The task here is to find the biaxial strain in its plane that brings the electron affinity of WMoSe4 (single layer) to 3.880 eV, with a tolerance of 0.030 eV. The answer comes from calculations with PBE+SOC using GPAW 26.7.0. The crystal structures were relaxed beforehand with r2SCAN, a different method from the one used for these values. Calculations are available only at the following settings: 0, +1, +2 and +3 %.

The search begins at 0 %, where the result is 3.818 eV. Since the first run already sat at one end of the range of settings and its value was too low, the remaining candidates all lie on one side of it. Of these, +1 % comes next, and it gives 3.958 eV. The search ends without a matching setting. Between 0 % and +1 %, which lie next to each other, the result passes through 3.880 eV, but neither of them comes within the tolerance. Of the two, 0 % is closer, with 3.818 eV. Interpolating linearly, the target would be reached at about +0.4 %.